Searching crystals that contain sulfur for a target maximum zone-centre phonon frequency without LO shift

This page records a search among 15 crystals that contain sulfur for a maximum zone-centre phonon frequency without LO shift of 170 cm⁻¹ (tolerance 10 cm⁻¹). Calculations were done one by one with PET-OMAD-S in UPET 0.3.1.

Known mean atomic mass of the candidates:

```
candidate,mean atomic mass (u)
ZnInPS (R3m),60.81
Mg3Pb3SeS5 (P3m1),77.82
Mg6Se5S (Cm),47.73
CaHf2W2S6 (P4/mmm),87.01
Sn6Te3SeS2 (Pmmm),103.18
Ag3PS4 (I-42m),60.35
In2CuAsS2 (I-4m2),72.04
Cu3PS4 (Pm),43.73
SrLi2Ta2S7 (I4/mmm),57.32
AgBiS2 (R-3m),95.24
MgBeCdS3 (P3m1),40.32
Na3LiS4 (P-6m2),25.52
K5PS4Cl2 (Amm2),35.47
GePbTeS (Pmm2),109.87
AgHgPS3 (Cc),72.60
```

The choice follows a trend seen earlier among crystals that contain sulfur, where a higher mean atomic mass mostly goes with a lower maximum zone-centre phonon frequency without LO shift.

1. The search starts at MgBeCdS3, whose maximum zone-centre phonon frequency without LO shift is 583 cm⁻¹.
2. To bring the value down I chose GePbTeS, with a higher mean atomic mass (109.87 u). It gives 143 cm⁻¹.
3. The linear estimate from the last two points gives a mean atomic mass of about 105.60 u. Of the remaining crystals, Sn6Te3SeS2 comes closest at 103.18 u, with 164 cm⁻¹.

This crystal is the match, and the search is finished after three runs.